**Matching a set minimum direct gap within crystals that contain zinc**

Among 15 crystals that contain zinc, the search looks for a minimum direct gap of 0.9 eV, within 0.1 eV. Each candidate receives its own calculation with PBE in CP2K 2026.2. Before these calculations, a relaxation with LDA fixed the crystal structures.

Below, the table shows the mean atomic mass of each candidate, available beforehand.

| candidate | structure | mean atomic mass (u) |
|---|---|---|
| YZn3As2P | P-6m2 | 66.6 |
| MgZn4S5 | R3m | 44.6 |
| MgZnO2 | Cm | 30.4 |
| MgZn5O6 | P3m1 | 37.3 |
| MgZn2CdO4 | P4mm | 41.4 |
| TiZnWO6 | Cm | 43.7 |
| Zn8SeS7 | P3m1 | 51.7 |
| Zn4CdTe5 | I-4m2 | 101.2 |
| ScZnAlO4 | R3m | 28.8 |
| Zn4WO7 | F-43m | 46.4 |
| Zn5CdTe6 | C222 | 100.4 |
| ZnPbF4 | Cmmm | 58.1 |
| Zn5TeS4 | I-4m2 | 58.3 |
| ZnGeAs2 | I-42d | 72.0 |
| LuZn3As2P | P-6m2 | 78.8 |

In earlier results for crystals that contain zinc, the minimum direct gap is mostly smaller when the mean atomic mass is higher. The candidates are chosen with this in mind.

Zn5TeS4 comes first and gives 1.3 eV. The value is too high, so ZnGeAs2, with a higher mean atomic mass of 72.0 u, comes next and gives 0.4 eV. A straight line through the last two results puts the target at a mean atomic mass of about 64.4 u. Among the remaining candidates, YZn3As2P comes nearest (66.6 u) and gives 0.8 eV. This matches the target of 0.9 eV, and the search ends after three runs.